# Finding the biaxial strain in the (0001) plane that gives In2SeS (P-6m2) a chosen band gap

For In2SeS (P-6m2), we search for the biaxial strain in the (0001) plane that brings the band gap to 0.18 eV, accepting any result within 0.03 eV. All runs use PBE+D3(BJ) in GPAW 26.7.0. Runs are available at 0, +1, +2 and +3 % and at no other settings.

At 0 %, the starting point, the calculation yields 0.53 eV. With the first run at a limit of the range and its value too high, the remaining choices all lie on one side. The run at +1 % yields 0.35 eV.

Fitting a straight line through the last two runs, we expect the target near +1.9 %. The closest setting available is +2 %, and there the result is 0.18 eV. The result is close enough to the target of 0.18 eV, and no further runs are needed.

All runs discussed so far are collected in the following table, in the order they were carried out.

| strain (%) | band gap (eV) |
|---|---|
| 0 | 0.53 |
| 1 | 0.35 |
| 2 | 0.18 |